## Effective hole mass among crystals of two elements

The task is to find, among 10 crystals of two elements, one with an effective hole mass of 0.78 mₑ, within 0.08 mₑ. Candidates are calculated one by one with optB88-vdW in CP2K 2026.2.

The table lists the band gap of each candidate from earlier calculations.

| candidate | band gap (eV) |
|---|---|
| AlSb (wurtzite) | 1.1 |
| NaS (P6_3/mmc) | 1.1 |
| BaH2 (Pnma) | 3.0 |
| CaF2 (fluorite) | 7.2 |
| CaC2 (I4/mmm) | 1.5 |
| ScN (P6_3/mmc) | 0.5 |
| ZrO2 (Pbcn) | 4.2 |
| CdSe (wurtzite) | 0.4 |
| AlSe (C2/m) | 1.4 |
| BaSe (rock salt) | 2.1 |

The choice is guided by earlier results. For crystals of two elements, a larger band gap mostly means a larger effective hole mass.

The first candidate is AlSb. Its effective hole mass comes out at 0.20 mₑ. Since the result is too low, the next choice is BaSe, with a larger band gap of 2.1 eV. The calculation gives 0.44 mₑ. A straight line through the two latest results hits the target at a band gap of roughly 3.5 eV. The best match left is BaH2 with 3.0 eV. Its value is 1.36 mₑ. The range from 2.1 eV to 3.0 eV is where the wanted band gap should lie. That range follows from the results so far and the rule that guided the search. It contains no untried candidate. The closest result was 0.44 mₑ, for BaSe. The search ends here without a match.